A search among crystals of space group I4mm that contain oxygen for a given band gap

We calculate the band gap of 8 crystals of space group I4mm that contain oxygen one after the other with PBEsol in VASP, until a value lies within 0.1 eV of 3.2 eV.

Earlier calculations give the formation energy of each candidate, listed below.

| candidate | formation energy (eV/atom) |
|---|---|
| LuYMgO4 | −3.21 |
| RbScTiO4 | −2.74 |
| HfTiGe2O6 | −2.33 |
| HfTiPb2O6 | −2.53 |
| ZrRuPb2O6 | −1.81 |
| HfTiSn2O6 | −2.48 |
| Ba3RhSbO7 | −2.09 |
| LuMgScO4 | −3.08 |

Among crystals of space group I4mm that contain oxygen, a higher formation energy has mostly gone with a smaller band gap in earlier results, and the search uses this as a guide. For Ba3RhSbO7, the first candidate, the band gap comes out at 0.0 eV. That is too low, so a crystal with a lower formation energy comes next: LuYMgO4, with a formation energy of −3.21 eV/atom. It gives 3.2 eV. This value matches the target of 3.2 eV within the tolerance, so the search ends with this crystal.